Goal: a density of 8.18 g/cm³ ± 0.01 g/cm³ for NbN (WC type), by varying the pressure. Calculations: rSCAN, VASP 6.6.1. The search is restricted to the settings 0, 3, 6, 9 and 12 GPa.

A first run at 9 GPa yields 8.25 g/cm³. Value too high. Since pressure raises the density, next: 3 GPa, giving 8.11 g/cm³. A straight line through the last two runs reaches the target near 6.0 GPa. The nearest available setting, 6 GPa, gives 8.18 g/cm³. The answer is 6 GPa, where the value is 8.18 g/cm³, found in three runs.